Biaxial strain in the (11-20) plane as a means of setting the mean nearest-neighbour distance of GaInAs2 (P3m1)

The aim is to identify the biaxial strain in the (11-20) plane for which GaInAs2 (P3m1) exhibits a mean nearest-neighbour distance of 2.5732 Å within 0.0030 Å. The calculations employ PBE as implemented in VASP 6.6.1. In the present work, only the settings -1.5, 0, +1.5 and +3 % were accessible to calculation.

The first run, at 0 %, gives 2.5559 Å.

The value obtained so far is too low. Since stretching a crystal usually moves its atoms apart, the next run used +1.5 %, which gave 2.5751 Å. The value thus meets the target of 2.5732 Å within the stated tolerance, and the search ends here after two runs.